**Search for the biaxial strain in the (001) plane that gives SiC (zinc blende) a target strain normal to the plane**

Sought: the biaxial strain in the (001) plane at which the strain normal to the plane of SiC (zinc blende) reaches 1.31 %, within 0.10 %. This is answered by calculations with PBE+D3(BJ) in GPAW. The available settings are limited to -2, -1, +1 and +2 %.

The first run is made at -1 %. Result: 0.69 %.

So far the result is too low. It is known that a crystal that is stretched in a plane usually gets thinner across it. The next setting was therefore -2 %, which gave 1.36 %.

The target is reached within the tolerance, and the search is stopped.